Setting the mean nearest-neighbour distance of Sb2TeSe2 (R-3m) through the strain along [1-100] under uniaxial stress

The question is at which strain along [1-100] under uniaxial stress the mean nearest-neighbour distance of Sb2TeSe2 (R-3m) reaches 2.872 Å, within 0.001 Å. It is answered by calculations with PBE+D3(BJ) in VASP 6.6.1. At settings other than -1.5, -1, -0.5 and 0 %, no runs could be done.

The calculation at -0.5 % serves as a starting point and gives 2.876 Å. It is known that stretching a crystal usually moves its atoms apart. With the current value too high, the search therefore moves to -1.5 %, where the result is 2.868 Å. A straight line through the last two runs reaches the target at about -1.00 %. The nearest available setting is -1 %, which gives 2.872 Å. The result therefore agrees with the target of 2.872 Å within the tolerance, and no further run is needed.